We used VASP 6.6.1 with r2SCAN to work out which strain along [001] under uniaxial stress gave Ni3Si2Ge (Pm) a transverse strain of -0.839 %, allowing 0.100 % either way. Only the settings -2, -1, +1 and +2 % are admissible for the calculations.

The first run, at +1 %, gave -0.447 %. At this point the value was too high. We knew that a crystal that is stretched in one direction usually shrinks across it, so we moved to +2 %, which gave -0.904 %. This result was close enough to the target of -0.839 %, and the search ended after two runs.